The task is to identify which of 14 films that contain tungsten has a surface energy of 2.03 J/m², within 0.10 J/m². The surface energy is calculated for one candidate at a time with PBE in Quantum ESPRESSO.

Values of the mean nearest-neighbour distance from earlier calculations are available for all candidates and are tabulated below.

```
candidate,crystal structure,film,mean nearest-neighbour distance (Å)
ZnWO4(010),P2/c,5.8 Å,1.864
TiTa2W3(100),P2/m,8.4 Å,2.648
BaWO4(001),I4_1/a,6.5 Å,1.955
TiWO5(100),Pmn2_1,7.6 Å,1.778
TaW2N3(10-10),P-62c,13.0 Å,2.164
AgW4(010),Fmmm,4.5 Å,2.622
TaW2Mo2(110),I4/mmm,9.0 Å,2.673
W2MoSi6(100),C2/m,5.9 Å,2.435
W3Mo2(010),Fmmm,4.5 Å,2.586
WP(100),Pnma,8.6 Å,2.450
NbW2Si6(100),C2/m,11.9 Å,2.527
WSn2(0001),P6_222,12.5 Å,2.805
WMo(110),CsCl type,17.9 Å,2.710
ReW4(100),C2/m,12.9 Å,2.630
```

Earlier results for films that contain tungsten show that those with a larger mean nearest-neighbour distance mostly have a higher surface energy. This guides the choice of the next candidate.

A first calculation, for TiTa2W3(100), gives 3.13 J/m². The result lies above the target, so W2MoSi6(100) is taken next because of its smaller mean nearest-neighbour distance of 2.435 Å. It gives 2.38 J/m². Since the result exceeds the target, the next candidate should have a smaller mean nearest-neighbour distance. This is TaW2N3(10-10) (2.164 Å), which gives 2.09 J/m². This is the crystal that was sought, and the search ends.